Problem: find a crystal among 8 crystals that contain zinc with a band gap of 1.637 eV, within 0.100 eV. Method: calculate the band gap with HSEsol in VASP, candidate by candidate. These calculations use structures that had already been relaxed with PBEsol.

For all candidates, the mean atomic mass is known in advance:

```
candidate   structure  mean atomic mass (u)
Zn2HgTe3         P3m1                 119.0
MgZnSe2          R-3m                  61.9
ZnGa2Te4          I-4                 102.2
MgZnO2           R-3m                  30.4
Zn4TeSe2S          Pm                  72.4
ZnSe        rock salt                  72.2
ZnSnBi2O6          R3                  69.8
Mg2Zn3CdS6       P31m                  45.8
```

In crystals that contain zinc, as earlier results show, the band gap is mostly smaller where the mean atomic mass is higher. This points to which candidate to take.

The first candidate is ZnSnBi2O6, with a band gap of 4.214 eV. The value exceeds the target, which points to a crystal with a higher mean atomic mass. Zn2HgTe3 has 119.0 u, and its calculation gives 1.002 eV. A straight line through the last two results puts the target at a mean atomic mass of about 109.3 u. Among the remaining candidates, ZnGa2Te4 comes nearest, with 102.2 u, and gives 1.631 eV. Its value matches the target of 1.637 eV within the tolerance, and the search stops after three runs.